**The pressure of Cu3Sn (P6_3/mmc) as a function of biaxial strain in the plane normal to [001]**

I now ask what biaxial strain in the plane normal to [001] brings the pressure of Cu3Sn (P6_3/mmc) to 1.0 GPa, allowing a tolerance of 0.4 GPa. To find out, I carried out a series of r2SCAN calculations in the unnamed code. The available data are limited to the settings -4.66, -0.77, +0.13 and +0.18 %.

At +0.18 %, the starting point, the result is -0.2 GPa. The search has so far produced a value that is too low. As stretching a crystal lowers the pressure in it, the setting to try next is -0.77 %. Its result is 0.9 GPa. That is close enough to 1.0 GPa, and the search is complete.